The task is to find the share of As replaced by P at which the mean nearest-neighbour distance of AlGa3SbAs3 (Cm) reaches 2.491 Å, to within 0.002 Å. Calculations with GFN1-xTB in tblite are used to answer it. For this study, calculations are possible at 0, 33.3, 66.7, 83.3 and 100 % and at no other setting.

We began at 33.3 %, which gives 2.466 Å. The result falls short of the target, but one run cannot show the trend. A second run at 0 % gives 2.492 Å. That is close enough to the target, and the search stops at this point. For exactly 2.491 Å, interpolation between the runs gives a setting of about 1.3 %.